Here is a search problem. Which of these 13 crystals that contain gallium has a band gap of 1.50 eV to within 0.06 eV? We answer it with PySCF 2.15.1 at the PBE0 level, one candidate after another. All crystal structures were first relaxed with r2SCAN, and the calculations were then done on those structures.

Each candidate's mean atomic mass is known in advance and listed here.

```json
[
  {"candidate": "GaInN2 (Pmc2_1)", "mean atomic mass (u)": 53.1},
  {"candidate": "Ga2In2SbAsP2 (Pm)", "mean atomic mass (u)": 78.5},
  {"candidate": "Al3GaSb2As2 (Cmm2)", "mean atomic mass (u)": 68.0},
  {"candidate": "GaInSbP (Pmc2_1)", "mean atomic mass (u)": 84.3},
  {"candidate": "AlGaInSb3 (P3m1)", "mean atomic mass (u)": 96.1},
  {"candidate": "Ga4SbAsP2 (P-42m)", "mean atomic mass (u)": 67.2},
  {"candidate": "AlGaIn2Sb4 (P-4m2)", "mean atomic mass (u)": 101.7},
  {"candidate": "Ga4PN3 (P-43m)", "mean atomic mass (u)": 44.0},
  {"candidate": "GaInAs2 (P3m1)", "mean atomic mass (u)": 83.6},
  {"candidate": "AlGaInN3 (P3m1)", "mean atomic mass (u)": 42.3},
  {"candidate": "Ga3AlAs4 (P3m1)", "mean atomic mass (u)": 67.0},
  {"candidate": "GaP (zinc blende)", "mean atomic mass (u)": 50.3},
  {"candidate": "AlGaInP3 (P3m1)", "mean atomic mass (u)": 50.7}
]
```

For crystals that contain gallium, earlier results show the mean atomic mass and the band gap mostly moving in opposite directions, so a higher mean atomic mass suggests a smaller band gap. That guides our choice. We start with AlGaInP3, which gives 2.58 eV. Too high a result points to a higher mean atomic mass, and GaInSbP, at 84.3 u, is calculated next, yielding 1.52 eV. This crystal fits the target, and the search is done.